## Which biaxial strain in the (001) plane gives Hg4TeSe3 (P-43m) the wanted density

The aim is to find the biaxial strain in the (001) plane at which the density of Hg4TeSe3 (P-43m) comes to 7.942 g/cm³, within 0.005 g/cm³, using PBEsol calculations in VASP 6.6.1. Calculations can be carried out only at the following settings: 0, +1, +2 and +3 %.

The search starts at 0 %, which gives 7.973 g/cm³. So far the result is too high, and stretching a crystal usually lowers its density. This points to +1 % as the next setting, which yields 7.939 g/cm³. Here the result falls within the tolerance, which concludes the search. By interpolation, the setting for exactly 7.942 g/cm³ is about +0.91 %.